I looked for a crystal among 11 crystals that contain oxygen with a shear modulus of 71 GPa, give or take 2 GPa. Each candidate was calculated in turn with MACE-MPA-0 in MACE.

For each candidate, the formation energy from earlier calculations is as follows.

```
candidate	structure	formation energy (eV/atom)
SrSbNO2	I4/mcm	-1.4373
ScNbO2	R-3m	-2.3820
Ga3InO6	R3	-1.9018
MgZn4O5	I-4m2	-1.8050
BaSrRhO4	I4mm	-2.0528
SrCaRu2O6	P4/mmm	-1.8458
NaLiLa2Sn4O12	Pm	-2.2806
Ta2ZnCdO7	Imma	-2.3843
CaMg5GeSnO2	Amm2	-1.2013
ZnBe10CdO12	P1	-2.4988
InCuSn2O6	R3	-1.4970
```

The choice follows a trend seen earlier among crystals that contain oxygen, where a higher formation energy mostly goes with a lower shear modulus.

First candidate: ZnBe10CdO12, with 90 GPa. Since the result is above the target, I picked BaSrRhO4, with a higher formation energy of -2.0528 eV/atom. Its result is 45 GPa. Drawing a straight line through the last two results points to a formation energy near -2.3105 eV/atom. I ran NaLiLa2Sn4O12, with -2.2806 eV/atom, and got 72 GPa. This crystal fits the target within the tolerance, and I stopped the search after three runs.